Searching over the share of Br replaced by Cl for a wanted band gap of PbBr2 (single layer)

Our goal is a band gap of 4.07 eV for PbBr2 (single layer), within 0.02 eV, and the setting we can change is the share of Br replaced by Cl. We find it by running HSE06 calculations in VASP. Before these calculations, the crystal structures had been relaxed with PBE. To answer this, we work with a short list of settings: 0, 33.3, 50, 83.3 and 100 %. No other settings can be used for the runs.

Our first calculation is at 0 %, and the result is 3.64 eV. With 50 %, the next run gives 3.82 eV. We chose this setting because the first run, made at one end of the range, gave a value that was too low, which leaves only the settings on one side. We moved in the right direction, but not far enough. So we go on to 100 % and get 4.07 eV. That result lies within the tolerance, and we can stop here. The search took three runs.

The following table gathers the runs we have just walked through, from first to last.

```
share replaced (%)	band gap (eV)
0	3.64
50	3.82
100	4.07
```